### A worked search: band gap across crystals of space group Imm2

Which of 8 crystals of space group Imm2 has a band gap of 1.3 eV, to within 0.1 eV? We calculate the band gap for one candidate at a time, using HSE06@PBE in GPAW. These calculations start from crystal structures that had been relaxed with another method, namely r2SCAN.

Before we start, here is the mean atomic mass of each candidate, which is known in advance.

| candidate | mean atomic mass (u) |
|---|---|
| Hg2SiH2O5 | 51.13 |
| Mg2CdWSe6 | 81.87 |
| AlIn2SbP2 | 73.39 |
| Al2GaAsP2 | 43.43 |
| Mg2Zn3O5 | 32.47 |
| Al3Ga2P4N | 35.83 |
| AlIn2As3 | 80.23 |
| ZrSnPb2O6 | 72.03 |

Among crystals of space group Imm2, a higher mean atomic mass has mostly gone with a smaller band gap in earlier results, and this helps us decide what to try next.

1. We begin with Al3Ga2P4N, which gives a band gap of 1.5 eV.
2. Since the value is too high, we look for a higher mean atomic mass. Al2GaAsP2 has 43.43 u, and its result is 2.1 eV.
3. This time the rule of thumb fails: Al2GaAsP2 is further from the target than before. So mean atomic mass is not all that counts, and we keep going. We are above the target, so we go to Hg2SiH2O5, whose mean atomic mass is higher at 51.13 u. This gives 2.4 eV.
4. For Hg2SiH2O5, the result moved away from the target, not towards it. The mean atomic mass clearly does not tell the whole story, so the search goes on. We are above the target, so we go to AlIn2SbP2, whose mean atomic mass is higher at 73.39 u. This gives 1.3 eV.

That is close enough to the target of 1.3 eV, so the search ends with this crystal.